## Finding the strain along [0001] under uniaxial stress at which SiC (P6_3mc) reaches a wanted band gap

We look for the strain along [0001] under uniaxial stress at which SiC (P6_3mc) has a band gap of 2.265 eV (to within 0.005 eV), using PBEsol+D3(BJ) in PySCF. Before the calculations, the structures were relaxed using PBEsol. Runs can be performed at -0.5, 0, +0.5 and +1 %, but not at any intermediate setting.

At 0 %, the first result is 2.340 eV. That is above the target. A second run, at +0.5 %, gives 2.304 eV and shows the direction. A straight line through the last two runs reaches the target at about +1.04 %. The nearest available setting, +1 %, gives 2.268 eV. This is within the tolerance, so the search ends here after three runs.